Among 14 crystals of space group Cm, which reaches a maximum zone-centre phonon frequency without LO shift of 440.8 cm⁻¹ to within 20.0 cm⁻¹? Calculations with UPET 0.3.1 at the PET-MAD-S 1.6 level, one crystal at a time, decide it. Each candidate's bulk modulus, from earlier calculations:

```
candidate	bulk modulus (GPa)
WMoAs2P2	151.92
Zr3HfTiN5	213.40
Mg2Hg3Te4S	40.37
Si4SnC5	194.64
TaW2SiGe5	165.52
Al2InB3N6	203.87
Mg4TeS3	50.89
Zn2Cd3TeSe4	49.30
Ta2Nb2AsP3	168.66
TaWCN	284.07
Zn3Te2S	53.95
Al2GaIn2As5	61.70
Al2Ga5InP8	77.83
Hf3NbC2N2	224.31
```

The choice is guided by earlier results for crystals of space group Cm: where the bulk modulus is higher, the maximum zone-centre phonon frequency without LO shift is mostly higher. The search begins with Zr3HfTiN5, at 535.4 cm⁻¹. Above the target, hence Si4SnC5 next, whose bulk modulus of 194.64 GPa is lower. Result: 857.4 cm⁻¹. Si4SnC5 took the value further from the target despite its bulk modulus, so the rule of thumb has limits here. We continue. Since the value is too high, we pick Al2Ga5InP8 with its lower bulk modulus (77.83 GPa) and obtain 452.8 cm⁻¹. Al2Ga5InP8 reaches 452.8 cm⁻¹, which meets the target.